This search covers 8 crystals that contain scandium. The aim is a band gap of 0.8 eV, with a tolerance of 0.1 eV, and the band gap is computed with PW91 in FLEUR MaX-R8.1 for one candidate at a time. The crystal structures were relaxed beforehand with PBE, a different method from the one used for these values. The mean atomic mass is already known for each candidate and is listed in the table below.

```
candidate   structure  mean atomic mass (u)
LaYScAlO6          R3                 39.57
LiScF4           R-3m                 21.31
Sc4In3N7          R3m                 44.45
Sc3InN4          C2/m                 38.21
Sc2ZnO4        spinel                 31.33
ScAl2InO6          R3                 30.97
ScInO3       P6_3/mmc                 41.55
Li2ScTaIr4       R-3m                126.08
```

For crystals that contain scandium, previous results suggest that the mean atomic mass and the band gap tend to move in opposite directions: a higher mean atomic mass mostly means a smaller band gap. The search makes use of this. Our first calculation was for LiScF4. Its band gap is 5.9 eV. The result is above the target, which points to a crystal with a higher mean atomic mass. Next is Li2ScTaIr4 (126.08 u), giving 0.0 eV. That is too low, so the next candidate should have a lower mean atomic mass. We chose ScInO3, whose mean atomic mass is 41.55 u, and it gives 2.2 eV. Too high. We therefore moved to a higher mean atomic mass and took Sc4In3N7, with 44.45 u. It yields 0.8 eV. This is within the tolerance, so this crystal is the one sought.